The search looks among 13 crystals of space group R-3m for one with a band gap of 3.0 eV, within 0.1 eV. Each candidate is calculated in turn with SCAN in VASP. Before the calculations, all structures were relaxed with PBEsol. The table lists the candidates with their known mean atomic mass.

| candidate | mean atomic mass (u) |
|---|---|
| ScAlN2 | 25.0 |
| Mg6Sb3As | 58.6 |
| Zn2SeS | 60.4 |
| Zr4TiN5 | 48.3 |
| Si5GeN8 | 23.2 |
| GaCuO2 | 41.3 |
| FeNi | 57.3 |
| Co4Rh | 67.7 |
| ScGaN2 | 35.7 |
| ScInN2 | 46.9 |
| Si4Ge | 37.0 |
| LuTlTe2 | 158.6 |
| MgSiAs2 | 50.6 |

The search was guided by earlier results for crystals of space group R-3m. In these, the band gap is mostly smaller where the mean atomic mass is higher.

First, Zr4TiN5 is tried. It gives a band gap of 0.0 eV. This is too low. A crystal with a lower mean atomic mass is next. This is ScAlN2, with a mean atomic mass of 25.0 u. It gives 0.9 eV. The value is too low. The search moves to a lower mean atomic mass. Si5GeN8, with 23.2 u, gives 3.0 eV. The crystal meets the condition. The search took three runs.